The task: find the biaxial strain in the (001) plane at which SiGe5N8 (Pm) has a density of 4.88 g/cm³, give or take 0.01 g/cm³. Calculations with SevenNet-l3i5+D3(BJ), run in SevenNet, will answer it. You cannot pick any value you like here. Runs are possible at -0.8, 0, +0.8 and +1.6 %, and at no other settings.

To begin, a run at 0 % yields 4.93 g/cm³. So far the value is too high. Since stretching a crystal usually lowers its density, the next setting should lie on the side this points to, so we try +0.8 %. It gives 4.88 g/cm³. This result is close enough to the target of 4.88 g/cm³, and the search stops here after two runs.